### Screening of films that contain lead for a target ionisation energy

The search concerned 14 films that contain lead. An ionisation energy of 4.63 eV, with a tolerance of 0.07 eV, was to be found, and the candidates were calculated one at a time at the r2SCAN level with VASP.

The table below gives the band gap of each candidate, as obtained in earlier calculations.

```
candidate,crystal structure,film,band gap (eV)
SnPb4Te3S2(11-20),R-3m,4.4 Å,1.5
CdPbSe2(10-10),P6_3mc,11.0 Å,1.7
TlPbI3(110),Cmcm,4.4 Å,1.9
PbS(11-20),P6_3mc,4.1 Å,2.1
CdPb2S3(100),Immm,4.0 Å,2.2
SnPb2Se3(11-20),P-3m1,4.3 Å,1.5
PbTe(001),rock salt,16.1 Å,1.2
CdPbAsP(010),Cc,8.6 Å,0.7
PbF2(001),P4_12_12,6.0 Å,4.6
Pb3Se2S(010),Immm,9.1 Å,1.1
SnPbTeS(100),Pmmn,4.4 Å,1.0
MgPbS2(010),Pmmn,11.4 Å,1.9
Pb3TeSe2(001),Immm,13.2 Å,1.2
Sn2Pb3S5(010),C2/m,8.8 Å,0.8
```

In earlier results for films that contain lead, candidates with a larger band gap mostly showed a higher ionisation energy as well. The search is directed accordingly.

The calculations began with SnPbTeS(100), whose ionisation energy came out as 4.48 eV. Since the last result was too low, a candidate with a larger band gap was taken. For PbTe(001) (1.2 eV), 4.76 eV was obtained. A result above the target was obtained, so Pb3Se2S(010) was selected, having a smaller band gap of 1.1 eV. The calculation gave 4.62 eV. This crystal is therefore the one that was sought, and the search is ended.